The question for ReMoS4 (R3m) is this: at which pressure does its density of states near the Fermi level come to 0.65 states/eV per atom, within 0.01 states/eV per atom? Calculations with rev-vdW-DF2 in VASP will tell us. In answering this, we are restricted to the settings at which a run can be made, namely 0, 1.5, 3 and 6 GPa.

We begin at 0 GPa, where the calculation yields 0.68 states/eV per atom. A value that is too high at an end of the range tells us which way to go, since settings exist on one side only. The next step is 3 GPa, and this run gives 0.62 states/eV per atom.

By a linear estimate from the last two runs, the target should lie at about 1.5 GPa. The run at 1.5 GPa, the nearest setting available, gives 0.65 states/eV per atom. That falls within the tolerance, so no further runs are needed, and the search is complete after three runs.

The following table brings together the runs from the preceding discussion, arranged in the order in which they were done.

| pressure (GPa) | DOS within 0.2 eV of the Fermi level (states/eV per atom) |
|---|---|
| 0 | 0.68 |
| 3 | 0.62 |
| 1.5 | 0.65 |